## Which of the crystals that contain titanium has the wanted density

Goal: a density of 3.880 g/cm³, within 0.300 g/cm³. Candidates: 13 crystals that contain titanium. Method: PBE in VASP 6.6.1, one candidate per run.

The mean atomic mass of each candidate is already known:

| candidate | mean atomic mass (u) |
|---|---|
| TiTa4 (Im-3m) | 154.33 |
| TiAsS3 (R3c) | 43.79 |
| Ti3Au4 (Pm-3m) | 133.07 |
| Ti2SiTe2 (P3m1) | 75.80 |
| ZrTi2B3 (P6/mmm) | 36.56 |
| Ti3TaSi8 (C222) | 45.77 |
| TiCo (P4/mmm) | 53.40 |
| Ti2C (I4_1/amd) | 35.91 |
| TiTl2Te3 (P-3m1) | 139.90 |
| TiSnTe3 (R-3m) | 109.88 |
| SrTiO3 (P6/mmm) | 36.70 |
| ScTi3N3 (Pm-3m) | 32.94 |
| TiRuO4 (I-4m2) | 35.49 |

For crystals that contain titanium, those with a higher mean atomic mass mostly have a higher density. This guides the choice.

SrTiO3 is calculated first. Its density is 3.264 g/cm³. This is too low, so we need a higher mean atomic mass. Ti3TaSi8 has 45.77 u. Its result is 5.321 g/cm³. The value is too high. A lower mean atomic mass should help, so we try TiAsS3 (43.79 u). It gives 3.690 g/cm³. This crystal matches the target. The search ends.